The task is to find the pressure at which the lattice parameter c of MgZnHg2O4 (Pmmm) reaches 6.6023 Å, within 0.0100 Å. Each run is a PBE calculation in VASP. The workflow accepts 0, 4, 8 and 16 GPa as settings and no others.

The first run, at 0 GPa, gives 6.6700 Å.

The current value is too high. Since pressure usually shortens the lattice parameters, the next run uses 8 GPa, which gives 6.5390 Å.

The last two runs define a straight line that meets the target at about 4.1 GPa. The nearest possible setting, 4 GPa, yields 6.5981 Å.

This is within the tolerance of the target, and the search ends after three runs.